At what biaxial strain in the (0001) plane does the mean nearest-neighbour distance of AlGaBAs3 (P3m1) come to 2.2642 Å (within 0.0010 Å)? To find out, we ran LDA calculations in GPAW 26.7.0. Runs can only be done at the following settings: -0.8, 0, +0.8 and +1.6 %.

Starting at 0 %, we get 2.2491 Å.
Given that stretching a crystal usually moves its atoms apart, and with the last value too low, the search moves on to +1.6 %. That run gives 2.2638 Å.
That meets the target: at +1.6 % we get 2.2638 Å, close enough to 2.2642 Å. It took two runs in total.